Finding a target band gap among crystals of space group Cm

Among 12 crystals of space group Cm, one with a band gap of 3.12 eV, within 0.10 eV, is sought. Calculations use HSE06 in VASP, for one candidate at a time. All structures were first relaxed with PBE+D3(BJ). The calculations here used those structures.

We already know the mean atomic mass of every candidate. The values are listed here.

| candidate | mean atomic mass (u) |
|---|---|
| Sc2Bi2Te3S3 | 99 |
| W2SeS3 | 90 |
| WMoTe4 | 132 |
| WMo2S6 | 63 |
| AlGaIn4Se3S3 | 74 |
| AlAgBr2Cl2 | 61 |
| AlCuBr2Cl2 | 54 |
| Ta2WMoS8 | 75 |
| Bi4TeSe4O | 130 |
| AlAuBr2Cl2 | 76 |
| Cd2SbPTe6 | 114 |
| Sb4Se3S3 | 82 |

Earlier work on crystals of space group Cm shows a trend. A higher mean atomic mass mostly comes with a smaller band gap. The next candidate is chosen with this in mind.

The first candidate is Sb4Se3S3. Its band gap comes out at 0.33 eV. This is too low. So a crystal with a lower mean atomic mass is next: AlCuBr2Cl2, with a mean atomic mass of 54 u. It gives 3.16 eV. AlCuBr2Cl2 meets the target with 3.16 eV. This took two runs.